Thickness of a film with (001) faces needed for a given work function in AlCo (P2_13)

Runs with LDA in VASP 6.6.1 are used to find the thickness of a film with (001) faces at which AlCo (P2_13) reaches a work function of 4.761 eV. A deviation of up to 0.001 eV is accepted. All structures come from an earlier relaxation with PBE. Runs are possible only at 4.6, 6.9, 9.2 and 11.5 Å.

A run at 4.6 Å comes first. It gives 4.356 eV. The first run at an extreme setting gave a value that was too low. This leaves settings on one side only. We therefore try 6.9 Å. The result is 4.689 eV. The last change was in the right direction. It was too small, so 9.2 Å comes next. It yields 4.758 eV. Not far enough yet. Continuing in the same direction to 11.5 Å gives 4.761 eV. This is within the tolerance of the target, 4.761 eV. The search ends here, after four runs.